This page records a search for the biaxial strain in its plane that gives In4Se3S (single layer) a film height of 5.34 Å, within 0.01 Å. All runs were made with r2SCAN in VASP. Runs may be carried out at 0, +0.8, +1.6 and +2.4 %, and at no other settings.

A starting run at 0 % yields 5.37 Å.

Too high a value was returned by the first run, made at an extreme setting. This left settings on a single side, of which +1.6 % was taken next. It gave 5.31 Å.

From a straight line through the last two results, the target is expected near +0.80 %. The run is made at +0.8 % and gives 5.34 Å.

With this, the target of 5.34 Å is met within the tolerance, and the search is ended.

For reference, all runs are collected below in the order in which they were made.

```
strain (%)  height (Å)
0                 5.37
1.6               5.31
0.8               5.34
```